Among 15 crystals of three elements, we look for a crystal whose maximum zone-centre phonon frequency without LO shift equals 828 cm⁻¹ within 30 cm⁻¹. Each candidate is calculated in turn with PET-OMAD-S in UPET. Earlier calculations report the mean nearest-neighbour distance of all candidates, and the table below summarises these values.

```
candidate  structure  mean nearest-neighbour distance (Å)
VCu3S4         I-42m                               2.2104
BaMg2As2       P-3m1                               2.8246
Hf8C3N3         C2/m                               2.2289
Si7GeSn2         R3m                               2.3972
Ta4C3N         Pm-3m                               2.2119
BeSO4            I-4                               1.5043
GePb2C           R3m                               2.4124
Ti2PtW        P4/mmm                               2.7049
InBN2          P-6m2                               1.9538
SrMgSe2       P4/mmm                               2.9491
Sn3Te2S        P-3m1                               3.0145
SrGa2P2     P6_3/mmc                               2.5508
MgHg2S3       Pmn2_1                               2.4873
CaCd2As2       P-3m1                               2.7581
ZnCd6S7           Cm                               2.4659
```

For crystals of three elements, earlier results link a larger mean nearest-neighbour distance to a lower maximum zone-centre phonon frequency without LO shift in most cases, which directs the search.

For Sn3Te2S, the first candidate, we obtain a maximum zone-centre phonon frequency without LO shift of 172 cm⁻¹. To bring the value up, we select InBN2, whose mean nearest-neighbour distance of 1.9538 Å is smaller, and obtain 826 cm⁻¹. This crystal is the one sought, and the search ends.